Finding the biaxial strain in the (0001) plane that gives Si2C3 (R3m) the wanted minimum direct gap

At which biaxial strain in the (0001) plane does Si2C3 (R3m) have a minimum direct gap of 1.57 eV? We accept a deviation of 0.02 eV. The calculations use r2SCAN in the unnamed code. We did not relax the structures with the same method. The relaxation was done before, with PBEsol. You can run the calculation at 0, +0.5, +1 and +1.5 %, but at no other setting.

The search starts at 0 %, with a result of 1.79 eV. The first run used the setting at one end of the range, and its value is too high. Only settings on one side are left. The next run uses +1 %. It gives 1.58 eV. That meets the target of 1.57 eV. No more runs are needed.